**Adjustment of biaxial strain in the (0001) plane toward a set density for ZrHf2Se6 (P-3m1)**

At which biaxial strain in the (0001) plane does the density of ZrHf2Se6 (P-3m1) come to 6.90 g/cm³, within 0.01 g/cm³? This was answered with SevenNet-0+D3(BJ) calculations in SevenNet. Runs were possible only at -0.8, 0, +0.8 and +1.6 %.

Run 1 was made at 0 % and gave 7.04 g/cm³. The last value came out too high. As stretching a crystal usually lowers its density, the appropriate side was clear, and +0.8 % produced 6.97 g/cm³. A straight line through the last two runs reached the target at about +1.60 %. The nearest available setting, +1.6 %, gave 6.90 g/cm³. The result fell inside the tolerance, so no further runs were made. The search took three runs.